## Search over share of C replaced by N for the wanted lattice parameter c of HfSi7C8 (Pm)

This part of the work searches over share of C replaced by N for HfSi7C8 (Pm) until its lattice parameter c matches 10.291 Å to within 0.002 Å, using PBEsol calculations in the unnamed code. Only 0, 3.12, 6.25 and 12.5 % are open to us as settings for the runs.

We started at 6.25 % and got 10.268 Å. That is too low, and one run doesn't tell us which way to go, so we tried 0 % next. It gives 10.292 Å. With that inside the tolerance, we can stop. The search used two runs altogether.